### Selecting from crystals of space group Pnma that contain silicon by density

The question is which of 11 crystals of space group Pnma that contain silicon reaches a density of 10.54 g/cm³, with a tolerance of 0.30 g/cm³. PBE calculations in VASP 6.6.1 test one candidate at a time. Each candidate comes with a known mean atomic mass:

| candidate | mean atomic mass (u) |
|---|---|
| PtWSi | 135.67 |
| KSi3P3 | 30.90 |
| ScNiSi | 43.91 |
| VCoSi | 45.99 |
| Ga2SiO5 | 30.94 |
| HfNbSi | 99.83 |
| TiCoSi | 44.96 |
| Mg2SiO4 | 20.10 |
| TiRuSi | 59.01 |
| RuSi | 64.58 |
| ZrPtSi | 104.80 |

Earlier results for crystals of space group Pnma that contain silicon show that those with a higher mean atomic mass mostly have a higher density, and this guides the choice.

The first calculation, for HfNbSi, gives 9.35 g/cm³. The result is too low. Next is ZrPtSi, whose mean atomic mass is higher at 104.80 u, and it gives 10.52 g/cm³. This crystal meets the target within the tolerance, which ends the search.